The question for Ti7NbN8 (C2/m) is at which strain along [100] under uniaxial stress its uniaxial stress reaches −5.987 GPa, within 0.600 GPa. We answer it with PET-OMAD-S calculations in UPET 0.3.1. The settings available for runs are -2, -1, +1 and +2 %, and only those.

First up is −1 %, giving −3.107 GPa.

So far the result is too high. We know that more stretching needs more tensile stress, so that points to −2 % as the next setting. It gives −6.198 GPa.

Close enough to the target of −5.987 GPa, so we are done after two runs.

Exactly −5.987 GPa would fall at about −1.93 %, going by interpolation between the runs.